For NiCuRu (Fmm2), the pressure is sought at which the Fermi velocity comes to 2.66 ×10⁵ m/s (within 0.01 ×10⁵ m/s). The runs use PBE in the unnamed code. Only the settings 0, 5, 10 and 15 GPa are available for runs.

The first run, at 0 GPa, gives 2.56 ×10⁵ m/s. An extreme setting was tried first, and its value is too low. The search therefore moves to the remaining side, starting with 10 GPa, which yields 2.74 ×10⁵ m/s. The last two runs give a linear estimate of about 5.6 GPa. At 5 GPa, the nearest available setting, the result is 2.66 ×10⁵ m/s. The target 2.66 ×10⁵ m/s is met within the tolerance, and the search ends.